### Searching crystals of four elements for a given density

The task is to pick from 16 crystals of four elements the one whose density comes within 0.3 g/cm³ of 7.3 g/cm³. Calculations with SevenNet-0 in SevenNet are run for one candidate at a time. The table below gives the mean atomic mass of each candidate, which is known in advance.

| candidate | mean atomic mass (u) |
|---|---|
| Mg4SiSnO8 (C2/m) | 26.57 |
| In4Ni6AgPd (Pmm2) | 85.48 |
| Zr2HfSnO8 (P-42m) | 50.64 |
| BaCdSbF (P4/nmm) | 97.62 |
| BaSrZr2S6 (P-6m2) | 59.98 |
| SmTi2AlN (P4/mmm) | 57.42 |
| Ta2NbCN2 (P3m1) | 82.47 |
| PdIrSiGe (Pm) | 99.84 |
| Ge2SnTe2Se (Cm) | 99.69 |
| BaZr2SnO6 (Pmm2) | 53.45 |
| YScAlN3 (I4mm) | 33.81 |
| Sc2GaInO6 (R3) | 37.04 |
| MnCu2GeTe4 (I-42m) | 95.63 |
| NaCrTeS4 (P2/m) | 47.26 |
| Mg3Zn2CdTe6 (Pm) | 90.14 |
| TaNb5C3N3 (Cm) | 60.29 |

To guide the choice, we use what earlier results for crystals of four elements show, namely that a higher mean atomic mass usually comes with a higher density.

First we calculate YScAlN3 and obtain a density of 4.7 g/cm³. Since the result is too low, we choose TaNb5C3N3, whose mean atomic mass of 60.29 u is higher. The calculation gives 8.9 g/cm³. From a linear estimate through the last two results, the target should lie at a mean atomic mass near 50.20 u. Of the candidates still open, Zr2HfSnO8 at 50.64 u is nearest. It gives 7.3 g/cm³. The result meets the condition, so this is the crystal sought, found after three runs.